### Finding the biaxial strain in the (100) plane at which FeSe2 (Pnnm) reaches a given strain normal to the plane

The target is a strain normal to the plane of 0.8 % for FeSe2 (Pnnm), within 0.2 %, and the setting to find is the biaxial strain in the (100) plane. The runs used PBEsol in CP2K 2026.2. Settings other than -2.4, -1.2, +1.2 and +2.4 % cannot be run.

I started at -2.4 %, which gives 1.6 %. The value so far is too high. Since a crystal that is stretched in a plane usually gets thinner across it, the next run was +1.2 %, which gave -0.7 %. A straight line through the last two runs reaches the target at about -1.1 %. The nearest available setting is -1.2 %, which gives 0.8 %. This meets the target of 0.8 % within the tolerance, and the search stops after three runs.

Below is each run mentioned so far, in the sequence in which it was carried out.

```
strain (%),normal strain (%)
-2.4,1.6
1.2,-0.7
-1.2,0.8
```